PBEsol calculations in CP2K 2026.2, one candidate at a time, are used to find which of 11 films that contain oxygen has an ionisation energy of 7.56 eV to within 0.10 eV. Before the calculations, each structure was relaxed using HSE06.

Known band gaps of the candidates, from earlier calculations:

| candidate | crystal structure | film | band gap (eV) |
|---|---|---|---|
| NbGaO4(001) | P2/c | 7.4 Å | 2.59 |
| HfO2(100) | P2_1/c | 10.0 Å | 3.74 |
| Sr3SiO(100) | Pnma | 3.5 Å | 0.15 |
| MgGeO3(10-11) | R-3 | 12.3 Å | 2.55 |
| Sc6TeO12(10-11) | R-3 | 11.8 Å | 2.97 |
| Mg2V2O7(110) | C2/m | 15.1 Å | 2.83 |
| Ba3MoO6(010) | C2/m | 6.0 Å | 2.63 |
| SrZnO2(010) | Pnma | 8.3 Å | 1.54 |
| Ba2Sn3O8(110) | C2/m | 5.7 Å | 1.95 |
| TeO2(100) | P2_12_12_1 | 6.4 Å | 2.57 |
| LaTaO4(110) | Cmc2_1 | 11.4 Å | 4.06 |

Among films that contain oxygen, a larger band gap has mostly gone with a higher ionisation energy in earlier results. The search uses this to pick candidates. The search starts at NbGaO4(001), which gives an ionisation energy of 6.80 eV. Too low. Sc6TeO12(10-11), whose band gap is 2.97 eV, is larger in band gap and gives 6.21 eV. Sc6TeO12(10-11) does not follow the trend in band gap and moves away from the target. Proceeding with the remaining candidates. To bring the value up, HfO2(100) is chosen for its larger band gap (3.74 eV). Result: 7.49 eV. That is within the tolerance around the target of 7.56 eV, so this crystal is the answer. The search took three runs.